### Screening crystals with the zinc-blende structure by static permittivity

Using LDA in VASP, the static permittivity was calculated for one candidate at a time, to find which of 12 crystals with the zinc-blende structure reaches 8.1, within 0.3.

Below, each candidate is listed with its minimum direct gap as found in earlier calculations.

```
candidate	minimum direct gap (eV)
GaP	1.895
AlSb	1.518
BSb	2.843
LiF	7.930
GaN	1.939
AlP	3.207
BP	3.423
BaS	3.191
ZnS	2.130
MgO	3.709
AlN	4.389
AlAs	1.965
```

Earlier data on crystals with the zinc-blende structure point the way here. Those with a larger minimum direct gap mostly show a lower static permittivity.

1. A first calculation for GaP yields a static permittivity of 12.5.
2. The result lies above the target. We therefore moved to a larger minimum direct gap and tried AlN (4.389 eV), which gives 8.3.

That matches the target of 8.1, and the search ends with this crystal.